## Which of the crystals of space group P4mm that contain platinum has the wanted longitudinal speed of sound?

Using PET-OMat-S calculations in UPET 0.3.1, one crystal at a time, we look among 14 crystals of space group P4mm that contain platinum for a longitudinal speed of sound of 5.096 km/s, within 0.030 km/s.

Each candidate is listed below together with its mean atomic mass, which is known beforehand.

```json
[
  {"candidate": "MnFe4Ni3Pt2", "mean atomic mass (u)": 84.5},
  {"candidate": "MnFe2Co5Pt2", "mean atomic mass (u)": 85.1},
  {"candidate": "Ni2PdPt", "mean atomic mass (u)": 104.7},
  {"candidate": "Al3CoPtIr", "mean atomic mass (u)": 87.9},
  {"candidate": "Al3PtRhRu", "mean atomic mass (u)": 80.0},
  {"candidate": "Fe2PdPt", "mean atomic mass (u)": 103.3},
  {"candidate": "Co2NiCu4Pt", "mean atomic mass (u)": 78.2},
  {"candidate": "MnFe2Ni5Pt2", "mean atomic mass (u)": 85.0},
  {"candidate": "Fe7CoNi5Pt", "mean atomic mass (u)": 67.0},
  {"candidate": "CoNi4Pd2Pt", "mean atomic mass (u)": 87.7},
  {"candidate": "Al3CoNiPt", "mean atomic mass (u)": 65.6},
  {"candidate": "Al2Ni2PtRu", "mean atomic mass (u)": 77.9},
  {"candidate": "Al3NiPtIr", "mean atomic mass (u)": 87.8},
  {"candidate": "MnFe6NiPt2", "mean atomic mass (u)": 83.9}
]
```

Earlier results for crystals of space group P4mm that contain platinum show that mean atomic mass and longitudinal speed of sound mostly move in opposite directions, so that a higher mean atomic mass tends to go with a smaller value of longitudinal speed of sound. We use this to guide the choice among the candidates.

The first candidate is Fe2PdPt, and its longitudinal speed of sound comes out as 4.162 km/s. The value lies below the target, so the next candidate should have a lower mean atomic mass. We take Al2Ni2PtRu, with 77.9 u, and obtain 5.244 km/s. The straight line through the two latest results meets the target at a mean atomic mass of about 81.4 u. Among the remaining crystals Al3PtRhRu, with 80.0 u, is closest, and its result is 5.720 km/s. This time the rule of thumb fails: Al3PtRhRu lies further from the target than before, so the mean atomic mass cannot be all that counts. The search continues. We are above the target and therefore move to a higher mean atomic mass. For Al3NiPtIr, at 87.8 u, we find 5.072 km/s. With this result the search ends, since the crystal matches the target of 5.096 km/s.